**Screening crystals that contain phosphorus for a target Debye temperature**

Among 12 crystals that contain phosphorus, we look for one with a Debye temperature of 229 K, within 10 K. The Debye temperature is calculated with SevenNet-l3i5 in SevenNet for one candidate after another.

The volume per atom of each candidate is known from earlier calculations and is listed below.

```
candidate	structure	volume per atom (Å³)
Al2Ga2AsP3	Fmm2	21.43
Ni2PI	Pmn2_1	18.17
LuPd4P2	P4_2/mnm	16.22
In3AgP2Te2	P-4m2	30.52
AlP	wurtzite	20.86
ScGaP2O8	P-4	18.02
In7SbAs2P4	Cm	28.65
ZrNiP	P-62m	14.47
NbP	WC type	16.07
Ba2AsPBr2	P1	34.14
BaSrCdP2	Cmc2_1	29.13
Ba3Na3Bi2P	P-6	34.67
```

Among crystals that contain phosphorus, a larger volume per atom has mostly gone together with a lower Debye temperature in earlier results, and this guides our choice.

The search opens with Ba2AsPBr2. Its Debye temperature is 159 K. The result is below the target. We therefore try In3AgP2Te2, with a smaller volume per atom of 30.52 Å³, and obtain 201 K. A straight line through the last two results puts the target at a volume per atom of about 28.11 Å³. Among the crystals left, In7SbAs2P4 comes nearest, with 28.65 Å³, and it gives 249 K. A linear estimate from the last two results points to a volume per atom of about 29.43 Å³. Of those left, BaSrCdP2 is nearest at 29.13 Å³. It gives 230 K. This crystal meets the requirement, which completes the search.